Which of 10 crystals of space group I4_1/amd has a band gap of 1.5 eV within 0.1 eV? To answer this, the band gap was calculated candidate by candidate using LDA in Quantum ESPRESSO 7.5. Prior to these calculations, the crystal structures were relaxed with PBE. Known values of the mean atomic mass for the candidates are as follows.

```
candidate  mean atomic mass (u)
PdO2                         46
NbW                         138
BaCu2O2                      59
CaCrO4                       26
TiO2                         27
HfO2                         70
Cu2PbO2                      73
CaCu2O2                      40
SrCu2O2                      49
ScAgSe2                      78
```

The choice of candidates relied on earlier results for crystals of space group I4_1/amd, in which the band gap is mostly smaller where the mean atomic mass is higher. For TiO2, the first candidate, the calculated band gap is 2.0 eV. The value lies above the target. CaCu2O2, whose mean atomic mass is higher at 40 u, was calculated next and gives 1.5 eV. This crystal is the one sought, and the search ends after two runs.